The question here is which of 11 films that contain aluminium has a minimum direct gap of 1.29 eV, within 0.10 eV. We calculate the minimum direct gap one candidate at a time with PBE in VASP 6.6.1.

Here is the mean nearest-neighbour distance for each candidate, known from earlier calculations:

```
candidate        crystal structure                    film  mean nearest-neighbour distance (Å)
Al5P4N(100)                   Imm2                   3.7 Å                                 2.11
LiAlO2(11-20)                 R-3m                   9.8 Å                                 1.90
AlGaInAs3(010)                Imm2                   4.2 Å                                 2.47
AlInSbP(11-20)                 R3m                   8.5 Å                                 2.52
AlGa4SbAs4(100)               Imm2                   4.1 Å                                 2.45
ScAlO3(001)                   Pnma                   9.9 Å                                 1.93
Al2O3(110)                    C2/m                  11.4 Å                                 1.77
AlGa2P3(010)                     –  12 Å, P at the surface                                 2.36
AlGaBiSb(11-20)                R3m                   9.0 Å                                 2.71
Al2SeS(100)                 Pmn2_1                   3.7 Å                                 2.29
VAlO4(100)                   I-4m2                   7.4 Å                                 1.76
```

For films that contain aluminium, earlier results suggest that a larger mean nearest-neighbour distance mostly goes with a smaller minimum direct gap. That tells us which candidate to try. Starting with Al2SeS(100), the minimum direct gap is 2.31 eV. The result exceeds the target. The next choice, AlInSbP(11-20), has a larger mean nearest-neighbour distance of 2.52 Å and gives 1.01 eV. A straight line through the last two results puts the target at a mean nearest-neighbour distance of about 2.47 Å. Of the crystals left, AlGaInAs3(010) comes closest with 2.47 Å, and it gives 1.34 eV. This result is close enough to 1.29 eV, which makes it the crystal we were after.